### A chosen minimum direct gap for Mg3As2 (Pn-3m), reached by varying the biaxial strain in the (001) plane

We look for the biaxial strain in the (001) plane that brings the minimum direct gap of Mg3As2 (Pn-3m) to 0.631 eV (tolerance 0.010 eV), calculating with LDA in VASP. Calculations can be done at 0, +0.8, +1.6 and +2.4 % and at no other setting.

The first run, at 0 %, gives 0.810 eV. Too high on the first run, at the edge of the range. Only one direction is left to search. With +0.8 %, the result is 0.724 eV. Going by a straight line through the last two results, the target should be near +1.67 %. At +1.6 %, the nearest setting, we get 0.632 eV. Close enough to the target of 0.631 eV. The search ends after three runs.

The table below lists every run so far, earliest first.

```
strain (%)  minimum direct gap (eV)
0                             0.810
0.8                           0.724
1.6                           0.632
```